The task is to find which of 12 films that contain tin has a minimum direct gap of 0.58 eV, within 0.06 eV. The minimum direct gap is calculated for one candidate at a time with r2SCAN in the unnamed plane-wave code.

For each candidate, the mean nearest-neighbour distance is available from earlier work and is summarised here.

```
candidate,crystal structure,film,mean nearest-neighbour distance (Å)
SnGeSiC(11-20),R3m,7.5 Å,2.04
Ag2SnTe2Se(010),Cmc2_1,13.4 Å,2.67
ThPdSn(110),half-Heusler,14.2 Å,2.85
BeAg2SnS4(100),I-4,14.1 Å,2.23
IrSnSe(100),P2_1/c,11.8 Å,2.50
BeSnAs2(110),I-42d,15.8 Å,2.34
GeSn4Te5(100),I4,4.9 Å,2.82
Cd2SiSnP4(100),I-4,8.6 Å,2.36
SnPbO3(110),Cmcm,6.2 Å,2.07
SrSnS3(010),Pnma,5.8 Å,2.53
ZnSnSbAs(11-20),R3m,8.5 Å,2.55
Ge2SnO6(001),C2/c,10.6 Å,1.79
```

In earlier work on films that contain tin, crystals with a larger mean nearest-neighbour distance have mostly shown a smaller minimum direct gap. The next candidate is chosen with this in mind.

The search began with BeAg2SnS4(100). Its minimum direct gap came out as 1.73 eV.

Too high. Following the rule of thumb, GeSn4Te5(100) was chosen next for its larger mean nearest-neighbour distance of 2.82 Å, and it gave 0.57 eV.

The result matches the target of 0.58 eV, so this is the crystal that was looked for. The search took two runs.